### Determination of the biaxial strain in the (0001) plane yielding a specified density for SiGe (P-3m1)

A density of 3.850 g/cm³, within 0.010 g/cm³, was sought for SiGe (P-3m1) by varying the biaxial strain in the (0001) plane. All runs were performed with Tersoff in LAMMPS 22 Jul 2025. Runs are restricted to the settings -2.4, -1.2, 0, +1.2 and +2.4 %.

The first run, at -1.2 %, gave 4.003 g/cm³.

Because stretching a crystal usually lowers its density, a value that is too high indicates on which side the next setting should lie. Accordingly, 0 % was tried, with a result of 3.929 g/cm³.

A straight line through the last two runs reaches the target at about +1.3 %. The nearest available setting, +1.2 %, gave 3.857 g/cm³.

With this, the target was reached to within the tolerance after three runs in total.